## On the choice of share of Sc replaced by Ti that gives ScRu (CsCl type) a desired bulk modulus

For ScRu (CsCl type), the aim is to find the share of Sc replaced by Ti at which the bulk modulus comes to 214.79 GPa within 4.00 GPa. Calculations with PBEsol, carried out in VASP, settle the matter. The search is confined to the settings 0, 25, 50, 75 and 100 %, since these are the only ones at which a run can be made.

Starting at 50 %, one obtains 195.16 GPa. This is too low, and since a single run does not show which way to go, a second run is made at 100 %. It gives 234.62 GPa. Drawing a straight line through the last two points, one expects the target near 75 %. The run at 75 %, the nearest setting to this, yields 214.93 GPa. This lies within the tolerance, and the search ends here.